## Crystals of space group I-4 that contain arsenic: selection of a crystal with a given effective hole mass

Among 13 crystals of space group I-4 that contain arsenic, a crystal with an effective hole mass of 0.080 mₑ ± 0.007 mₑ is sought. Candidates are calculated one after another using GPAW at the PBEsol level. The band gap of each candidate is known from earlier calculations and is listed below.

| candidate | band gap (eV) |
|---|---|
| Al4GaAs5 | 1.35 |
| Ga4InAs4P | 0.53 |
| MgCdSi2As4 | 1.10 |
| Be2SiGeAs4 | 0.51 |
| GaIn2BAs4 | 0.46 |
| Ga4InAsP4 | 1.30 |
| AlGa4As5 | 0.69 |
| Mg2SiSnAs4 | 1.03 |
| Al5AsP4 | 1.41 |
| BeCdSi2As4 | 1.04 |
| Be2SiSnAs4 | 0.58 |
| Al4SbAs2P | 0.98 |
| Al4Sb2AsP | 1.08 |

In earlier results for crystals of space group I-4 that contain arsenic, the band gap and the effective hole mass mostly rise together: a larger band gap goes with a larger effective hole mass. This trend is used in selecting the next candidate.

Starting with Al4SbAs2P, a value of 0.246 mₑ was obtained.

As the last result is too high, GaIn2BAs4, with a smaller band gap (0.46 eV), was calculated next and gave 0.082 mₑ.

This crystal reproduces 0.080 mₑ within the tolerance and is therefore the one that was looked for.